For Au5Sn (R32), the pressure is sought at which the lattice parameter a equals 4.93 Å within a tolerance of 0.01 Å. The lattice parameter a is calculated with PET-OMAD-S using UPET. Calculations are available only at 0, 5, 10, 15 and 20 GPa.

The first run, at 0 GPa, gives 5.09 Å. Because pressure usually shortens the lattice parameters, a value that is too high points to 5 GPa as the next setting. This run gives 5.03 Å. A straight line through the last two runs reaches the target at about 13.3 GPa. The nearest available setting lies at 15 GPa, where the result is 4.93 Å. This lies within the tolerance, and no further runs are required.

A complete list of the runs, in the order in which they were made, is given in the table below.

\begin{tabular}{lr}
\hline
pressure (GPa) & a (Å) \\
\hline
0 & 5.09 \\
5 & 5.03 \\
15 & 4.93 \\
\hline
\end{tabular}